Which of 8 crystals that contain cadmium has an effective electron mass of 0.14 mₑ, within 0.01 mₑ? We answer this by calculating candidates one by one with LDA in the unnamed code.

The table below lists the band gap of each candidate, taken from earlier calculations.

| candidate | structure | band gap (eV) |
|---|---|---|
| HfCd2SnO6 | C2/m | 2.0 |
| MgZn4CdSe6 | P3m1 | 1.1 |
| Mg2ZnCdO4 | P3m1 | 1.0 |
| Mg4ZnCdSe6 | P3m1 | 1.4 |
| Mg3Zn2CdSe6 | P3m1 | 1.2 |
| MgCdS2 | P3m1 | 1.9 |
| KCdF3 | cubic perovskite | 2.8 |
| Zn3BeCd4Se8 | Pm | 0.8 |

The choice is guided by a trend seen in earlier results for crystals that contain cadmium: a larger band gap mostly comes with a larger effective electron mass. We begin with HfCd2SnO6, which gives 0.26 mₑ. Since the result is too high, we move to Mg4ZnCdSe6, whose band gap of 1.4 eV is smaller. Its result is 0.14 mₑ. That settles the search: this crystal is the one that was looked for.